Finding the pressure that gives Ta2Mo2O11 (R-3m) a desired minimum direct gap

The question addressed here is at which pressure the minimum direct gap of Ta2Mo2O11 (R-3m) reaches 2.716 eV, within 0.010 eV, and it is answered by PBE+D3(BJ) calculations in the unnamed plane-wave code. Calculations are available only at 0, 2, 4 and 8 GPa, so the answer can be given only in terms of these settings.

The search begins at 0 GPa, where the calculation yields 2.673 eV. The opening run used a setting at the limit of the range, and its value turned out to be too low. This left only one side of the range open, so the search moved on to 4 GPa, where the value was 2.787 eV. Drawing a straight line through the two most recent runs places the target at roughly 1.5 GPa, so the next run is made at the nearest available setting, 2 GPa, and gives 2.720 eV. This falls within the tolerance around the target of 2.716 eV, so the search closes after three runs.